## Finding a target band gap among crystals that contain sodium

The question here is which of 13 crystals that contain sodium reaches a band gap of 1.3 eV, within 0.2 eV. Candidates are calculated one after the other with LDA, using Elk 10.4.9. The geometries were not relaxed with the method used for the values here, but with r2SCAN. The following table shows the mean atomic mass of all candidates, known in advance.

```
candidate          mean atomic mass (u)
NaTaP2 (R-3m)                     66.47
Na4HgP2 (R-3m)                    50.64
Na4Ag5P3 (P-1)                    60.35
NaCl (rock salt)                  29.22
Na3Sb (P6_3/mmc)                  47.68
Na2ClF (P4/mmm)                   25.11
Na4HgSb2 (R-3m)                   76.58
Na3ClO (Pm-3m)                    24.08
K2Na2I2O (I4/mmm)                 56.28
NaTaAs2 (R-3m)                    88.45
NaBr (rock salt)                  51.45
NaCrSe2 (R-3m)                    58.23
NaTaN2 (R-3m)                     57.99
```

Among crystals that contain sodium, earlier results suggest that the band gap mostly falls as the mean atomic mass rises. The search uses this to choose the next candidate.

The search begins with NaCrSe2, which gives 0.6 eV.

The last result is too low, so a crystal with a lower mean atomic mass is next: NaBr, whose mean atomic mass is 51.45 u. It gives 3.8 eV.

A linear estimate from the last two results places the target near a mean atomic mass of 56.75 u. The closest remaining candidate is K2Na2I2O, at 56.28 u. It gives 1.3 eV.

This is the crystal that was looked for, found after three runs.